Tuning the minimum direct gap of ZnS (P6_3mc) by biaxial strain in the (0001) plane

Target: minimum direct gap of ZnS (P6_3mc) equal to 1.858 eV, tolerance 0.020 eV. Variable: biaxial strain in the (0001) plane. Method: PBEsol. Program: GPAW. Runs are available only at the following settings: 0, +1, +2 and +3 %.

First run: setting 0 %, result 2.082 eV. First run: boundary setting, value too high. Consequently only one direction is open. The next run, with +2 %, returns 1.859 eV. The search is terminated: the tolerance is satisfied after two runs.